Our question concerns Be12Pt (I4/mmm): for which strain along [001] under uniaxial stress is its mean nearest-neighbour distance equal to 2.1605 Å, within a tolerance of 0.0005 Å? We answer it by calculation, using VASP 6.6.1 with AM05. The calculations can be carried out only at the following settings: 0, +0.75, +1.5 and +2.25 %.

The first run, at 0 %, gives 2.1504 Å. Our result is too low, and we use what is known to decide the next step. As stretching a crystal usually moves its atoms apart, the appropriate setting is +1.5 %. With it we obtain 2.1581 Å. Assuming a straight line through the two most recent points, we expect the target at about +1.97 %. The run at +2.25 %, the nearest available setting, gives 2.1603 Å. This lies within the tolerance, and we stop the search at this point.